The question addressed by these MACE-MPA-0 calculations in MACE is at which share of In replaced by Pb the lattice parameter c of In2AsP (P-4m2) equals 6.087 Å, within a tolerance of 0.004 Å. Only the settings 0, 6.25, 12.5 and 25 % were available for the runs.

The first run, at 0 %, gives 6.075 Å. The opening run sat at one end of the available settings, and the value it produced was too low. The remaining candidates all lie on one side, so 6.25 % comes next. Its result is 6.096 Å. Both neighbouring settings, 0 % and 6.25 %, miss the tolerance, although the target of 6.087 Å lies between their results. The search therefore reports 6.25 % as the closest, with 6.096 Å. Interpolating linearly between the two results gives an estimate of about 3.6 %.